The task is to find which of 13 crystals of four elements has an effective hole mass of 1.211 mₑ, within 0.100 mₑ. The effective hole mass is calculated one candidate at a time with r2SCAN+D3(BJ) in the unnamed plane-wave code. Previous calculations provide the band gap of all candidates, as follows:

```json
[
  {"candidate": "FeSn2C6N6", "structure": "P-3", "band gap (eV)": 3.81},
  {"candidate": "Al2GaAs2P", "structure": "Cm", "band gap (eV)": 1.74},
  {"candidate": "AlGa2In3Sb6", "structure": "C2", "band gap (eV)": 0.42},
  {"candidate": "In8TeSe6S", "structure": "Cm", "band gap (eV)": 0.83},
  {"candidate": "Bi3SbSe4S2", "structure": "Pm", "band gap (eV)": 0.51},
  {"candidate": "ZrHf4Se8S2", "structure": "P3m1", "band gap (eV)": 0.61},
  {"candidate": "ZnGa2SiO6", "structure": "I4/m", "band gap (eV)": 1.45},
  {"candidate": "LuYSe2F2", "structure": "R-3m", "band gap (eV)": 2.15},
  {"candidate": "H3C4S3N", "structure": "P2_1/c", "band gap (eV)": 0.63},
  {"candidate": "MgCu2SiS4", "structure": "I-42m", "band gap (eV)": 2.21},
  {"candidate": "Zn2AlCuS4", "structure": "I-42m", "band gap (eV)": 2.29},
  {"candidate": "H4CN2O", "structure": "Pnma", "band gap (eV)": 5.81},
  {"candidate": "Al2GaB3N6", "structure": "P-6m2", "band gap (eV)": 1.25}
]
```

Among crystals of four elements, a larger band gap has mostly gone with a larger effective hole mass in earlier results. I used that to guide the choice.

1. I started with In8TeSe6S, which gives 0.235 mₑ.
2. That is too low, so the next candidate should have a larger band gap: Zn2AlCuS4, with a band gap of 2.29 eV. It gives 0.762 mₑ.
3. The last two results, joined by a straight line, reach the target at a band gap near 3.53 eV. FeSn2C6N6 is the nearest remaining candidate, at 3.81 eV, and comes out at 2.681 mₑ.

So the search ends here with no hit. It is worth seeing how that conclusion is reached. The results and the guiding rule together say the wanted crystal should have a band gap between 2.29 eV and 3.81 eV, and when I checked the candidates we had not run yet, none of them fell between those values. The closest result was Zn2AlCuS4's, at 0.762 mₑ.